## Matching a target maximum zone-centre phonon frequency without LO shift among crystals of space group R-3m

The maximum zone-centre phonon frequency without LO shift of 11 crystals of space group R-3m is not yet known. One with 1633 cm⁻¹, within 20 cm⁻¹, is wanted. They are calculated one at a time with LDA in CP2K. The candidates and their mean nearest-neighbour distances from earlier calculations are listed in the table.

| candidate | mean nearest-neighbour distance (Å) |
|---|---|
| PbSnS2 | 2.862 |
| In2Se3 | 2.695 |
| In2S3 | 2.558 |
| C | 1.412 |
| ScGaN2 | 2.148 |
| GaS | 2.317 |
| Sb2Te3 | 3.027 |
| TiSnN2 | 2.192 |
| Al2SbP | 2.597 |
| In2Te3 | 2.924 |
| GaP | 2.273 |

For crystals of space group R-3m, earlier results link mean nearest-neighbour distance and maximum zone-centre phonon frequency without LO shift. A larger mean nearest-neighbour distance usually comes with a lower maximum zone-centre phonon frequency without LO shift. The next candidate is chosen on this basis. The search starts with TiSnN2. The result is 519 cm⁻¹. This is below the target. A candidate with a smaller mean nearest-neighbour distance is needed, and C (1.412 Å) is chosen. It gives 1624 cm⁻¹. This crystal is the one sought. No further candidates need checking.